## Looking through crystals that contain tin for the volume per atom we are after

The goal is a volume per atom of 18.102 Å³, within 0.900 Å³. The candidates are 15 crystals that contain tin. We compute them one by one using rSCAN in VASP. Each candidate comes with a known mean atomic mass. The table shows these values.

```
candidate  structure  mean atomic mass (u)
SnO2          P3_121                    50
Hf2SnO6           C2                    64
Pd4GeSn        P-6m2                   103
ZrSnO3          P4mm                    52
LuPtSn         P-62m                   163
Si4Ge7Sn5       P3m1                    76
Ca2ZrSnO6      Fm-3m                    39
ZrSnO4          Pnc2                    46
SnS        rock salt                    75
SrSn3Te4       Pm-3m                   119
HfSnPb2O6       P4mm                    81
Sn2TeS        P4/mmm                    99
Ge3Sn2Pb7       P3m1                   159
SnTe2          Fd-3m                   125
SiSn2Pb5        P3m1                   163
```

We can lean on earlier results for crystals that contain tin. In those, the volume per atom is mostly larger where the mean atomic mass is higher. So we pick candidates with that in mind. We calculate Sn2TeS first and get 28.720 Å³. That is too high. So we want a crystal whose mean atomic mass is lower. We take ZrSnO4, with a mean atomic mass of 46 u. It gives 12.160 Å³. A linear estimate from the last two points says the mean atomic mass should be about 65 u. The closest remaining candidate is Hf2SnO6, with 64 u. Its result is 23.003 Å³. Fit a line through the two latest results. It suggests a mean atomic mass of roughly 56 u. Among the rest, ZrSnO3 is closest with 52 u. That gives 14.388 Å³. Look at the window first. By our rule and the results, the mean atomic mass we want sits between 52 u and 64 u. Now look at what is left to try. Nothing untried lands between those two values. The nearest result came from ZrSnO3, with 14.388 Å³.